At which biaxial strain in the (001) plane does the minimum direct gap of SnC (zinc blende) reach 0.443 eV, within 0.020 eV? Calculations with PBE in FLEUR are used to find out. Prior to the calculations, each structure was relaxed using PBEsol. Runs can be performed at -1.5, 0, +1.5 and +3 % and at no other settings.

Starting at -1.5 %, the calculation returns 0.859 eV. A value too high at the extreme setting leaves settings on one side only. Of these, 0 % comes next. Its result is 0.826 eV. Since the last change fell short of the target, the search goes further, to +1.5 %. It yields 0.632 eV. The last two runs, joined by a straight line, meet the target near +3.0 %. Of the available settings, +3 % is closest. It gives 0.449 eV. The target was 0.443 eV. This result is within the tolerance, so no further run is needed.